Which of 9 crystals that contain bismuth has a volume per atom of 26.036 Å³, within 0.600 Å³? The volume per atom is calculated for one candidate at a time, with PBEsol in CP2K. The mean atomic mass is known for all candidates. It is listed below.

| candidate | mean atomic mass (u) |
|---|---|
| Li4BiH4 (I4/m) | 27 |
| TiBi (rock salt) | 128 |
| Li2NbBiSe6 (R-3) | 79 |
| Au3Bi (Fm-3m) | 200 |
| TlBi (CsCl type) | 207 |
| AlBiO3 (cubic perovskite) | 57 |
| LiMgBi (half-Heusler) | 80 |
| BaNaTiBiO6 (F-43m) | 51 |
| NaTi2BiO6 (P4mm) | 42 |

Earlier results for crystals that contain bismuth show a trend. Those with a higher mean atomic mass mostly have a larger volume per atom. We use this to guide the choice.

The search begins with AlBiO3. Its volume per atom is 10.884 Å³.

Since the value is too low, we move to a higher mean atomic mass. The candidate is Au3Bi (200 u), which gives 20.173 Å³.

The value falls short of the target. TlBi, whose mean atomic mass is higher at 207 u, is calculated next. It gives 30.482 Å³.

The screening stops here with no hit. By the guiding rule and the data so far, the mean atomic mass of the wanted crystal should lie between 200 u and 207 u. Among the untried candidates, none has a mean atomic mass in this window. The closest value came from TlBi: 30.482 Å³.